Which of 13 films with (11-20) faces has an ionisation energy of 5.32 eV, within 0.05 eV? The ionisation energy is calculated with rSCAN in VASP, one candidate at a time. Lattice parameters and atomic positions were fixed at the values from a PBEsol relaxation. For each candidate, the band gap is known from earlier calculations:

| candidate | crystal structure | film | band gap (eV) |
|---|---|---|---|
| AlInP2(11-20) | P3m1 | 8.0 Å | 2.044 |
| GaAlSb2(11-20) | R3m | 13.0 Å | 0.774 |
| Sc2Ga5In3N10(11-20) | – | 8 Å, Sc at the surface | 1.714 |
| Si2GeSn(11-20) | R3m | 8.2 Å, H-capped | 1.427 |
| Mg4TeS3(11-20) | P3m1 | 8.3 Å | 3.036 |
| Sn2PbTe2Se(11-20) | P3m1 | 8.8 Å | 0.792 |
| GaInN2(11-20) | – | 8 Å, In at the surface | 1.031 |
| ZnHgSeS(11-20) | P3m1 | 10.1 Å | 1.386 |
| AlGaSbAs(11-20) | P3m1 | 8.4 Å | 1.404 |
| Al2PN(11-20) | P3m1 | 6.9 Å | 1.929 |
| SiPbC2(11-20) | R3m | 10.2 Å | 0.494 |
| MgPbSeS(11-20) | R3m | 8.0 Å | 2.129 |
| B2SbAs(11-20) | R3m | 7.1 Å | 0.524 |

Within films with (11-20) faces, earlier results link a larger band gap to a higher ionisation energy in most cases. Candidates are chosen with this in mind.

The search begins with Si2GeSn(11-20), which gives 4.77 eV. Too low. Next is MgPbSeS(11-20), whose band gap is larger at 2.129 eV. Result: 5.31 eV. This crystal fits the requirement within the tolerance, which completes the search after two runs.